Using VASP with rev-vdW-DF2, the ionisation energy is calculated for candidates from 11 sheets that contain zirconium, one at a time, until one reaches 6.52 eV within 0.05 eV.

Earlier calculations give the following values of band gap for the candidates.

| candidate | form | band gap (eV) |
|---|---|---|
| ZrSe3 | single layer | 0.3 |
| ZrS3 | single layer | 1.1 |
| ZrS2 | 3 layers | 1.0 |
| ZrPbBr6 | 2 layers | 2.6 |
| ZrHfS4 | 2 layers | 1.0 |
| ZrHfSn2S8 | 2 layers | 1.2 |
| ZrHf2TiSe8 | single layer | 0.1 |
| ZrI2 | single layer | 0.4 |
| ZrHf4Se10 | 2 layers | 0.4 |
| ZrHfSe4 | 2 layers | 0.4 |
| ZrHf2Se6 | 2 layers | 0.4 |

Earlier results for sheets that contain zirconium show that those with a larger band gap mostly have a higher ionisation energy, and this guides the choice of candidates.

The first candidate is ZrHf2TiSe8, whose ionisation energy comes out at 5.56 eV.

Since the result is below the target, ZrHfS4 is chosen next for its larger band gap of 1.0 eV. Its result is 6.52 eV.

This meets the target of 6.52 eV to within tolerance, and the search among the crystals ends.